For MgCoO2 (R-3m), the pressure giving a mean nearest-neighbour distance of 2.099 Å (within 0.002 Å) is determined by SevenNet-l3i5 calculations in SevenNet 0.13.0. The available settings are limited to 0, 2, 4, 6 and 8 GPa.

The first run, at 0 GPa, gives 2.120 Å. As the value is too high and pressure usually brings the atoms closer together, the next run uses 4 GPa. The result is 2.100 Å. This satisfies the target within tolerance, and the search ends.